**Which biaxial strain in the (010) plane brings MgSiN2 (Pna2_1) to the wanted band gap**

Here is how I looked for the biaxial strain in the (010) plane that brings the band gap of MgSiN2 (Pna2_1) to 3.77 eV, within 0.02 eV. All runs used PBEsol in the unnamed code. For the setting itself, the options are limited to -1.2, 0, +1.2 and +2.4 %.

At +1.2 %, the first result was 3.92 eV. Too high, but with only one run I couldn't tell which way to move. A second run at -1.2 % gave 4.14 eV.

From a linear estimate through the last two runs, the target should be at about +2.8 %. At +2.4 %, the nearest available setting, the result was 3.78 eV. With that, the target of 3.77 eV is met within the tolerance, and the search is done.